### Search over strain along [1-100] under uniaxial stress for a target band gap in ZrHfS4 (P-3m1)

At what strain along [1-100] under uniaxial stress does the band gap of ZrHfS4 (P-3m1) come to 0.480 eV, within 0.005 eV? To answer this, we ran calculations with LDA (VWN) in FLEUR at a sequence of settings. Before these calculations, the crystal structures had been relaxed with PBE+D3(BJ). Only the settings -2.4, -1.6, -0.8 and 0 % were available for runs, and no values between them have been computed.

At 0 %, the first calculation returned 0.576 eV. After the first run, made at an extreme of the range, came out too high, the direction of the search was fixed, and the following run at -0.8 % produced 0.548 eV.

The last two runs, joined by a straight line, point to about -2.74 %. At -2.4 %, the nearest setting we could use, the calculation gave 0.480 eV. This lies within the tolerance, so the search ended here after three runs.